The aim is to find, among 11 point defects in crystals that contain arsenic, one with a maximum gap near the Fermi level of 1.4 eV, to within 0.1 eV. Candidates are calculated one after another with PBE, using CP2K.

The table below collects the change in volume per atom for every candidate, as found in earlier calculations.

| candidate | crystal structure | defect | change in volume (%) |
|---|---|---|---|
| Al2AsP | P3m1 | C-doped, cell of 48 atoms | −2.24 |
| AlIn2AsP2 | I-4m2 | Si-doped, cell of 30 atoms | −0.21 |
| BAs | zinc blende | Sb-doped, cell of 32 atoms | 1.92 |
| Al2InAsP2 | Imm2 | Sn-doped, cell of 30 atoms | 0.61 |
| Na3AsS4 | I-43m | Ge-doped, cell of 32 atoms | −0.61 |
| Al2SbAs | R3m | Pb-doped, cell of 28 atoms | 2.79 |
| Ga5AsP4 | Imm2 | 10% Si | −0.31 |
| VBi2AsO8 | I-4 | Cd-doped, cell of 24 atoms | −2.63 |
| AlAs | zinc blende | In-doped, cell of 54 atoms | 0.85 |
| Al5GaAs6 | Pmm2 | P-doped, cell of 24 atoms | −1.02 |
| Zn2Sn2AsP3 | C2 | 8.33% S, −1% biaxial strain in the (010) plane | 0.91 |

The choice is guided by a trend seen earlier for point defects in crystals that contain arsenic. Those with a larger change in volume per atom mostly show a smaller maximum gap near the Fermi level.

The search begins with Ga5AsP4 with 10% Si, whose maximum gap near the Fermi level is 1.0 eV.

The result is too low. We move to a crystal with a smaller change in volume per atom, Ge-doped Na3AsS4 (−0.61 %), which gives 1.4 eV.

This crystal is the one that was looked for, so the search stops here.